### The strain along [001] under uniaxial stress at which Si3Ge2SnN8 (Pm) attains a given band gap

A search was made for the strain along [001] under uniaxial stress at which the band gap of Si3Ge2SnN8 (Pm) equals 2.562 eV to within 0.010 eV, using PBE+D3(BJ) as implemented in CP2K. Only the settings -2, -1, 0, +1 and +2 % can be examined, as the runs are restricted to these values.

A first run at 0 % produces 2.627 eV. The value is too high, but the direction of the required change is not yet known. A calculation at -1 % gives 2.673 eV. Drawing a straight line through the last two points suggests a setting of about +1.4 %. The calculation at +1 %, the nearest possible value, gives 2.566 eV. That result falls within the tolerance, which brought the search to an end.